## Finding a target band gap among crystals of space group P321 that contain oxygen

Among 11 crystals of space group P321 that contain oxygen, I searched for one with a band gap within 0.20 eV of 6.57 eV, calculating the candidates one at a time with r2SCAN in VASP 6.6.1. The table below gives the known mean atomic mass of every candidate.

```
candidate	mean atomic mass (u)
SnCO4	32.45
HfGeO4	52.52
HfSiO4	45.10
ZrTiO2	42.77
SiGeO4	27.45
GeSnO4	42.56
TiSiO4	23.32
ZrSiO4	30.55
CaCO3	20.02
TiGeO4	30.75
SiCO4	17.35
```

I relied on a trend seen in earlier results for crystals of space group P321 that contain oxygen: where the mean atomic mass is higher, the band gap mostly falls. For the first candidate, ZrSiO4, the band gap is 5.16 eV. Too low, so I looked for a lower mean atomic mass and took TiSiO4 (23.32 u). The result is 4.16 eV. Here the result for TiSiO4 went against the rule of thumb, away from the target. Since the mean atomic mass does not settle it, the search continues. Since the result is too low, the next candidate has a lower mean atomic mass. I chose SiCO4 (17.35 u), which gives 6.46 eV. This is the crystal sought, with a value that matches 6.57 eV within the tolerance.